### The pressure at which Si3SnO8 (Fmm2) reaches a given lattice parameter c

At what pressure does the lattice parameter c of Si3SnO8 (Fmm2) come to 13.00 Å, within 0.03 Å? This is answered by calculations with WC, carried out in SIESTA. The data set contains runs for 0, 1, 2, 3 and 4 GPa, and for no other settings.

Starting at 2 GPa, the calculation gives 13.34 Å. We know that pressure usually shortens the lattice parameters. With the value so far too high, the next run is placed at 4 GPa. It gives 13.01 Å. The result is within the tolerance, so the search stops here.